The search covers 9 crystals of space group P3m1 that contain chlorine, with a target formation energy of −0.954 eV/atom and a tolerance of 0.040 eV/atom. Calculations are made with PBEsol in the unnamed code, one candidate at a time.

Each candidate is listed below together with its known mean atomic mass.

| candidate | mean atomic mass (u) |
|---|---|
| Li2BrCl | 32.31 |
| LiCuBrCl | 46.46 |
| PbSbCl | 121.47 |
| SnSbCl | 91.97 |
| Cd2H2BrClO2 | 46.77 |
| GeSbCl | 76.61 |
| Li2TaNbN2Cl2 | 48.33 |
| CuAgCl2 | 60.58 |
| Cu2ICl | 72.36 |

In choosing among the candidates, use is made of the observation that, for crystals of space group P3m1 that contain chlorine, a higher mean atomic mass mostly goes with a higher formation energy. The first candidate is PbSbCl, with a formation energy of −0.079 eV/atom. This is too high, so a crystal with a lower mean atomic mass is taken next: GeSbCl, with 76.61 u. It gives −0.064 eV/atom. GeSbCl does not follow the rule of thumb, as its result moved away from the target. The mean atomic mass thus does not account for everything, and the search is continued. Since the value is too high, Li2BrCl is calculated next for its lower mean atomic mass of 32.31 u. The result is −1.760 eV/atom. From a straight line through the two latest results, a mean atomic mass of about 53.36 u is expected. Of the remaining crystals, Li2TaNbN2Cl2 (48.33 u) is nearest, giving −0.946 eV/atom. The search among the crystals ends here, since this one fulfils the condition.